Which of 14 crystals that contain gallium reaches a minimum direct gap of 0.945 eV, within 0.100 eV? Each candidate is calculated in turn with SCAN in GPAW. Before these calculations, the structures were relaxed with r2SCAN.

The mean atomic mass of each candidate is already known and is listed below.

```
candidate,structure,mean atomic mass (u)
Al2Ga3InP6,P3m1,46.98
ScGaN2,P3m1,35.67
Zn2Ga3InO8,R-3m,41.62
GaP,wurtzite,50.35
Ga4SbAsP2,P-42m,67.19
GaInAg2S4,I-42m,66.07
Ga4Br7,R-3m,76.20
Ga3InP4,P3m1,55.99
AlGa2InO6,R3,37.72
YGa2BN4,P3m1,36.90
Sc3GaO6,R3,30.06
Na2GaInS4,I-4,44.85
Ga6AsP5,C222,54.01
Ga2CuPS2,I-4m2,49.68
```

The choice is guided by earlier results for crystals that contain gallium, in which the minimum direct gap is mostly smaller where the mean atomic mass is higher.

Starting with Ga6AsP5, the result is 1.801 eV. Since the result lies above the target, the next candidate should have a higher mean atomic mass. The choice is GaInAg2S4 (66.07 u), giving 0.767 eV. This result is too low, so a crystal with a lower mean atomic mass is taken next: Ga3InP4, with a mean atomic mass of 55.99 u. It gives 0.994 eV. The crystal sought is thus found, its value meeting the target of 0.945 eV within the tolerance.